In search of the right share of S replaced by Se: the longitudinal speed of sound of Li3PS4 (I-42m)

At which share of S replaced by Se does the longitudinal speed of sound of Li3PS4 (I-42m) come to 4.63 km/s, within 0.05 km/s? I tried to answer this with LDA calculations in the unnamed plane-wave code. The settings available to me were limited to 25, 50, 75 and 100 %.

My first run, at 100 %, gives 3.54 km/s. Because I had started at an extreme setting and fallen short, there was only one direction left to go. I moved to 75 % and obtained 3.81 km/s. I moved the right way but fell short, so next came 50 %, which gives 4.15 km/s. A straight line through the last two runs reaches the target at about 15 %. The nearest setting available is 25 %, and it gives 4.63 km/s. That result lies within the tolerance, so four runs were all it took.